### Screening crystals of space group Pm by Young's modulus

Among 14 crystals of space group Pm, we look for one with a Young's modulus of 598.8 GPa, to within 10.0 GPa. Each candidate is calculated in turn with PBEsol, using VASP 6.6.1. Before choosing, we list the volume per atom of each candidate, which earlier calculations have already provided.

```
candidate    volume per atom (Å³)
Al4SeS3                      23.5
In4TeS3                      25.2
Al2B2PN3                      9.7
Mg2Zn2Te3Se                  29.0
YAl2GaN4                     12.4
Ba2SeSO6                     16.5
MgScGaSnN4                   13.3
Al3GaAs2P2                   21.6
Al6As5P                      22.5
SiGeSn2O8                    10.4
B4PN3                         7.3
Mg4Te2SeS                    28.4
Al3InAs4                     24.1
CaY2Te3Se                    31.4
```

For crystals of space group Pm, earlier results suggest that where the volume per atom is larger, the Young's modulus is mostly lower. That points us toward the next candidate.

First we calculate Al3InAs4 and obtain 88.6 GPa. We are below the target, so we move to a smaller volume per atom and take Al2B2PN3 (9.7 Å³). The result is 279.7 GPa. Since the value is too low, we pick a candidate with a smaller volume per atom. That is B4PN3, at 7.3 Å³, which yields 602.0 GPa. The search is complete after three runs, since this crystal meets the requirement.